Target: surface energy equal to 0.569 J/m² within 0.009 J/m², among 10 films that contain selenium. Method PET-MAD-S 1.6+D3(BJ), code UPET, one candidate per run.

Earlier calculations give the following mean nearest-neighbour distances for the candidates:

\begin{tabular}{lrrr}
\hline
candidate & crystal structure & film & mean nearest-neighbour distance (Å) \\
\hline
BeSe(11-20) & wurtzite & 11.0 Å & 2.18 \\
InAgSe2(110) & I-42d & 13.1 Å & 2.58 \\
TeSe(100) & C2 & 22.0 Å & 2.55 \\
Zn2Cd3Se2S3(11-20) & R3m & 6.1 Å & 2.40 \\
Mg2HgTe2Se(100) & Imm2 & 9.0 Å & 2.67 \\
Cd4HgTe4Se(100) & Imm2 & 9.1 Å & 2.72 \\
AlGaSe3(010) & Cm & 7.6 Å & 2.37 \\
Zn5TeSeS3(100) & Imm2 & 8.0 Å & 2.33 \\
ZnSe(11-20) & wurtzite & 4.0 Å & 2.37 \\
ZnIn2Se4(101) & I-42m & 10.2 Å & 2.47 \\
\hline
\end{tabular}

Earlier results for films that contain selenium show that those with a larger mean nearest-neighbour distance mostly have a lower surface energy. That guides the choice here.

I started with Cd4HgTe4Se(100). Result: 0.363 J/m².

Since the value is too low, a smaller mean nearest-neighbour distance is needed. ZnSe(11-20), with 2.37 Å, gives 0.480 J/m².

That is below target. Next is BeSe(11-20), with a smaller mean nearest-neighbour distance of 2.18 Å. Result: 0.663 J/m².

A linear estimate through the last two runs gives about 2.28 Å in mean nearest-neighbour distance. The closest candidate not yet run is Zn5TeSeS3(100), at 2.33 Å. It gives 0.576 J/m².

That is close enough to 0.569 J/m² to be within the tolerance, so this crystal is the one sought.